Calculations with PBEsol in VASP 6.6.1 determine the share of Ti replaced by Ta at which the lattice parameter a of TiB2 (P6/mmm) comes to 3.02 Å, within 0.01 Å. The accessible settings are limited to 0, 33.3, 66.7 and 100 %.

First run: 100 %, with 3.09 Å. The first run used an extreme setting and gave a value that is too high, which leaves settings on one side only. The next is 33.3 %, giving 3.04 Å. By a straight line through the last two results, the target lies at about 7 %. Run at the nearest setting, 0 %: 3.02 Å. The result is within the tolerance, so the search stops here, after three runs.